Finding the biaxial strain in the (001) plane that gives Co3S4 (Fd-3m) a chosen volume per atom

For Co3S4 (Fd-3m), we search for the biaxial strain in the (001) plane that brings the volume per atom to 14.555 Å³, allowing a deviation of 0.030 Å³. All runs use PBE in VASP. Only the following settings are available for runs: -2, -1, 0, +1 and +2 %.

The run at 0 % comes first and gives 14.307 Å³. The value so far is too low. Since stretching a crystal usually gives it more volume, the next setting should be +1 %. The run at +1 % gives 14.443 Å³.

Drawing a straight line through the last two results, we expect the target near +1.8 %. We run at +2 %, the closest setting available, and obtain 14.564 Å³. The value falls within the tolerance, so no further runs are needed. In all, the search took three runs.